Which of 9 crystals of four elements comes to a Debye temperature of 144.5 K, within 8.0 K, is found by calculating the candidates one after another with MACE-MPA-0 in MACE 0.3.16.

The mean atomic mass of every candidate is already known and is listed in the table below.

```
candidate,structure,mean atomic mass (u)
YScIn2N4,P2/m,52
Ba2NbFeO6,P4/mmm,52
Ta3Nb3C2S4,P-3m1,81
MnFeBi2O6,R-3,62
NaLaHf2O6,Cmmm,61
RbPb2AsBr2,P-6m2,122
BaSrGe2O6,P4/mmm,47
Ba2TaGaO6,Fm-3m,62
RbScSiO4,P6_3,32
```

Among crystals of four elements, a higher mean atomic mass has mostly gone together with a lower Debye temperature in earlier results, and the search makes use of this.

The calculation for Ba2NbFeO6, the first candidate, gives 487.3 K.

This is too high, so the next candidate should have a higher mean atomic mass: RbPb2AsBr2, with 122 u. It gives 139.4 K.

With this, the target of 144.5 K is met within the tolerance, and the search among the crystals is over.